# Finding the pressure that gives TaVSe5 (I4mm) a target volume per atom

At what pressure does the volume per atom of TaVSe5 (I4mm) reach 36.02 Å³, within 0.40 Å³? We answer this with MACE-MPA-0 calculations in MACE. Calculations can only be run at the following settings: 0, 1.5, 3 and 6 GPa.

The first run, at 0 GPa, gives 37.41 Å³. Pressure lowers the volume per atom, as is well established. With the value too high, the search moves to 3 GPa and obtains 34.88 Å³. From the last two runs, a linear estimate gives roughly 1.6 GPa. The run at 1.5 GPa, the closest available, yields 36.00 Å³. This is close enough to 36.02 Å³, and the search ends after three runs.

Every run mentioned above appears in the table that follows, listed in order of calculation.

<table>
<tr><th>pressure (GPa)</th><th>volume per atom (Å³)</th></tr>
<tr><td>0</td><td>37.41</td></tr>
<tr><td>3</td><td>34.88</td></tr>
<tr><td>1.5</td><td>36.00</td></tr>
</table>